### Matching a required minimum direct gap within a set of crystals that contain lutetium

Using GPAW at the HSE06@PBE level, I search 11 crystals that contain lutetium for a minimum direct gap of 7.464 eV, with a tolerance of 0.100 eV, calculating one candidate at a time. The geometries come from an earlier relaxation with r2SCAN, not from the method used for the properties. The mean atomic mass is already known for every candidate and is listed below.

```
candidate	structure	mean atomic mass (u)
Lu2O3	R-3c	79.6
LuNbO4	Cmmm	55.3
LuYTa2O8	C2	62.8
LuHfAlO5	Amm2	57.6
LuBO3	R-3c	46.8
LuAlO3	P6_3/mmc	50.0
LaLuO3	P3m1	72.4
Lu2S3	R-3c	89.2
LuTa3O9	P2_1/m	66.3
Lu2Te3	R-3c	146.5
Lu2Se3	R-3c	117.4
```

Since earlier results for crystals that contain lutetium mostly pair a higher mean atomic mass with a smaller minimum direct gap, I use the mean atomic mass to pick which candidate to try.

A first calculation for LuNbO4 yields 4.398 eV. With the result below the target, I move to LuBO3, whose mean atomic mass of 46.8 u is lower. The calculation gives 7.409 eV. I therefore take this crystal as the one I was looking for, since its result meets the target within the tolerance. In total I made two runs.